We look for the biaxial strain in the (001) plane that gives Cs2KInI6 (Fm-3m) a strain normal to the plane of −0.50 %, within 0.10 %, using MACE-MPA-0 calculations in MACE 0.3.16. The available runs cover -2.4, -1.2, +1.2 and +2.4 % and nothing in between.

A first run at +2.4 % returns −0.90 %. The value so far is too low. Since a crystal that is stretched in a plane usually gets thinner across it, the next setting to try is −1.2 %, which gives 0.51 %. Treating the change between the last two runs as linear, we expect the target near +1.4 %. The run at +1.2 %, the nearest available, gives −0.48 %. This lies close enough to the target to end the search.

Listed below, in order of execution, are the runs that the text has just walked through.

```
strain (%)  normal strain (%)
2.4                     −0.90
−1.2                     0.51
1.2                     −0.48
```